This section determines which biaxial strain in the (001) plane brings the Fermi velocity of Ti2Cd (I4/mmm) to 2.76 ×10⁵ m/s within 0.02 ×10⁵ m/s, using vdW-DF-C09 in SIESTA. Calculations are available only at -0.8, 0, +0.8 and +1.6 %.

At 0 %, the starting point, the value is 2.86 ×10⁵ m/s.

This is too high, and a single run does not show which direction lowers it, so a second run is made at +1.6 %. It gives 2.63 ×10⁵ m/s.

A straight line through the previous two results crosses the target at about +0.70 %. Taking the nearest available setting, +0.8 %, yields 2.75 ×10⁵ m/s.

This meets the target 2.76 ×10⁵ m/s within the tolerance, and no further run is needed.